# Tuning the lattice parameter b of TiVGe2 (Pmmm) by pressure

For TiVGe2 (Pmmm), the pressure is sought at which the lattice parameter b equals 3.741 Å within 0.001 Å. All runs use PBEsol in GPAW. The data cover the settings 0, 1.5, 3, 4.5 and 6 GPa and no others.

At 0 GPa, the starting point, the result is 3.749 Å.

Given that pressure usually shortens the lattice parameters, and that the present result is too high, the search continues with 1.5 GPa. The value there is 3.741 Å.

That result meets the target of 3.741 Å within the tolerance, so no further runs are needed.